## Finding the pressure that gives Si11Sn (C222) a target lattice parameter b

At which pressure does the lattice parameter b of Si11Sn (C222) come to 6.694 Å, within 0.020 Å? To answer this, PET-OMat-S calculations are run in UPET at several settings. No run can be made at settings other than 0, 3, 6 and 12 GPa.

At 0 GPa, the first calculation gives 6.814 Å. Because pressure usually shortens the lattice parameters, and the value so far is too high, the workflow moves to 3 GPa. This run gives 6.771 Å. The last two results define a straight line that reaches the target at about 8.4 GPa. Since the closest setting available is 6 GPa, the next run uses it and gives 6.727 Å. Since the result moved toward the target but fell short, the next setting is 12 GPa, further in the same direction. It gives 6.650 Å. The target of 6.694 Å lies between the results for 6 GPa and 12 GPa, which are neighbouring settings, but neither result is within the tolerance. The closest is 6 GPa, with 6.727 Å. A straight line between the two results reaches the target at about 8.6 GPa.